Finding the pressure that gives CaCu2Si2 (I4/mmm) a chosen lattice parameter a

Using LDA in CP2K, we look for the pressure that brings the lattice parameter a of CaCu2Si2 (I4/mmm) to 3.9325 Å, with a tolerance of 0.0050 Å. The available settings are limited to 0, 2, 4, 6 and 8 GPa.

At 0 GPa, the first calculation yields 3.9827 Å. Our current value is too high, and pressure usually shortens the lattice parameters. The search therefore moves to 4 GPa, which gives 3.9303 Å. The result falls within the tolerance, so the search is finished after two runs. By interpolation between the runs, the setting for exactly 3.9325 Å is close to 3.83 GPa.